To find the strain along [001] under uniaxial stress at which CdO (rock salt) has a volume per atom of 12.601 Å³ (within 0.006 Å³), I did a series of LDA runs with SIESTA. The calculations can only be run at 0, +0.75, +1.5 and +2.25 %.

The first run, at 0 %, gave 12.564 Å³. Because stretching a crystal usually gives it more volume, a value that is too low tells you which side of the range to search. I therefore went to +0.75 % and got 12.604 Å³. That falls within the tolerance, so no further runs were needed. Interpolating between the runs, exactly 12.601 Å³ would be reached at about +0.694 %.